For WMoO4 (P-6m2), the biaxial strain in the (0001) plane is sought that gives a band gap of 1.74 eV, with a tolerance of 0.04 eV. All runs use HSE06@PBE in GPAW. No relaxation was performed at this stage. The structures had already been relaxed with PBE+D3(BJ). Calculations can be carried out at the following settings only: -3, -2, -1 and 0 %.

The first run is made at 0 % and gives 1.22 eV.

Since the result at the extreme setting was already too low, the search continues on the one remaining side with -2 %, which gives 1.73 eV. With this result inside the tolerance, the search is concluded.